# Tuning the maximum zone-centre phonon frequency without LO shift of SnS2 (single layer) through the biaxial strain in its plane

To find the biaxial strain in its plane for which the maximum zone-centre phonon frequency without LO shift of SnS2 (single layer) equals 349.0 cm⁻¹ within 1.0 cm⁻¹, we run a series of LDA calculations in VASP 6.6.1. Runs are only possible at the following settings: 0, +0.75, +1.5 and +3 %.

Our first run is at 0 % and gives 360.5 cm⁻¹. With the first run already at an end of the range and its value too high, there was just one direction left to go. Moving that way to +1.5 % gave 349.4 cm⁻¹. This meets the tolerance, and the search ends here, having taken two runs in total.